Pressure required for a target lattice parameter a in Nb2SnO6 (P-3m1)

To find at which pressure the lattice parameter a of Nb2SnO6 (P-3m1) comes to 3.6032 Å, within 0.0010 Å, we ran calculations with r2SCAN in VASP. Runs are possible at 0, 2, 4 and 6 GPa and at no other setting.

A first run at 2 GPa gives 3.6130 Å. With the result too high, the choice of the next setting follows from the fact that pressure usually shortens the lattice parameters. Running 6 GPa gives 3.5944 Å. A straight line through the last two runs reaches the target at about 4.1 GPa. The nearest available setting is 4 GPa, which gives 3.6037 Å. At 4 GPa, the result is 3.6037 Å, which meets the target. The search took three runs.